Among 8 sheets that contain cadmium, we look for a minimum direct gap of 3.28 eV, within 0.07 eV. Calculations with LDA in GPAW test the candidates one after another. Below is the mean nearest-neighbour distance of each candidate, taken from earlier calculations.

```
candidate  mean nearest-neighbour distance (Å)
CdSnSe2                                  2.598
ZnCd3Br8                                 2.661
ZnCd3Cl8                                 2.511
CdI2                                     2.936
CdCl2                                    2.590
CdBr2                                    2.733
ZnCd3F8                                  2.117
ZnCd3I8                                  2.871
```

Among sheets that contain cadmium, a larger mean nearest-neighbour distance mostly goes with a smaller minimum direct gap. Earlier results show this. We use it to pick the next candidate. The search begins with ZnCd3F8. It gives 3.72 eV. Above target, so the search turns to a larger mean nearest-neighbour distance. ZnCd3Cl8 has 2.511 Å and gives 4.01 eV. This goes against the rule of thumb. ZnCd3Cl8 moved the result away from the target. Other factors matter besides mean nearest-neighbour distance. The search continues. With the result too high, the next choice is ZnCd3Br8, which has a larger mean nearest-neighbour distance (2.661 Å). The calculation gives 3.30 eV. That is close enough to 3.28 eV. The search ends after three runs.